The pressure at which KLaZrTiO6 (P2/m) reaches the wanted lattice parameter c

We looked for the pressure that brings the lattice parameter c of KLaZrTiO6 (P2/m) to 5.790 Å, with a tolerance of 0.004 Å, using PET-OMat-S in UPET 0.3.1. Only the settings 0, 1.5, 3, 4.5 and 6 GPa were possible for the runs.

The first run, at 4.5 GPa, gives 5.753 Å. Since pressure usually shortens the lattice parameters and our value was too low, it made sense to try 1.5 GPa next. That run gave 5.791 Å.

This is close enough to 5.790 Å, and we are done after two runs. Between the runs we made, exactly 5.790 Å should be reached near 1.58 GPa.